Using UPET 0.3.1 with PET-OMAD-S, we screen 12 crystals that contain titanium one by one for a bulk modulus of 151.90 GPa within 5.00 GPa.

Previously calculated formation energies of the candidates are given below.

```
candidate	structure	formation energy (eV/atom)
TiV2N	P4/nmm	-0.997
TiPtSiGe	Pmn2_1	-0.600
TiTaVAl5	P4/mmm	-0.292
Hf2TiNb3N6	P3m1	-1.559
Ti3VSi8	Pmm2	-0.606
Zr2TiN3	Immm	-1.921
Ti3SiGe2	P6_3/mmc	-0.488
TiAl4Mo	Amm2	-0.302
TiPtGe	half-Heusler	-0.898
Ti3TaSi4	Pm	-0.791
ZrTiSi2	P-6m2	-0.706
ZrHf3Ti2C3N3	P31m	-1.284
```

Earlier results for crystals that contain titanium show that a higher formation energy mostly goes with a lower bulk modulus, which guides the choice. For TiPtSiGe, the first candidate, the bulk modulus is 143.96 GPa. The result falls short of the target. Next is ZrTiSi2, with a lower formation energy of -0.706 eV/atom, which yields 122.84 GPa. The step to ZrTiSi2 went the wrong way, showing that the formation energy is not all that counts. We continue. To raise the result, the next candidate has a lower formation energy: TiV2N at -0.997 eV/atom, yielding 197.62 GPa. Linear estimation suggests a formation energy of about -0.819 eV/atom. Among those left, Ti3TaSi4 (-0.791 eV/atom) is closest, with a result of 156.54 GPa. This crystal fulfils the requirement, and the search is complete after four runs.